# Si2SnPbC2 (P3m1): adjusting the biaxial strain in the (0001) plane to reach a set density

Problem: at which biaxial strain in the (0001) plane does the density of Si2SnPbC2 (P3m1) reach 6.75 g/cm³, within 0.02 g/cm³? We answer this with rev-vdW-DF2 calculations in VASP. Calculations are available only at the following settings: -1.5, -0.75, 0, +0.75 and +1.5 %.

To start, we try 0 %, which gives 6.66 g/cm³. The value so far is too low. Because stretching a crystal usually lowers its density, the next setting should lie on the side this indicates, so we try −1.5 %. It gives 6.86 g/cm³. A straight line through the last two runs reaches the target at about −0.67 %. The nearest available setting is −0.75 %, which gives 6.76 g/cm³. Since this result is within the tolerance of the target, no further run is needed.

Gathered in one place, the runs of this exercise are listed below in the sequence in which they were made.

| strain (%) | density (g/cm³) |
|---|---|
| 0 | 6.66 |
| −1.5 | 6.86 |
| −0.75 | 6.76 |